Determination of the shear strain between [11-20] and [1-100] that gives Ca2HN (P-3m1) a specified mean nearest-neighbour distance

The aim is to determine at which shear strain between [11-20] and [1-100] the mean nearest-neighbour distance of Ca2HN (P-3m1) reaches 2.4327 Å, within 0.0010 Å. This is addressed with calculations at the PET-OMAD-S level in UPET 0.3.1. Calculations are available only at 0, +1.5, +3 and +4.5 %.

Initially, a run is made at +4.5 %. It returns 2.4130 Å. A value that is too low at the very edge of the range leaves only one direction open. Accordingly, +3 % is tried next, with a result of 2.4224 Å. A straight line through the last two runs reaches the target at about +1.4 %. The nearest available setting lies at +1.5 %, where the result is 2.4320 Å. This lies within the tolerance, and no further runs are required.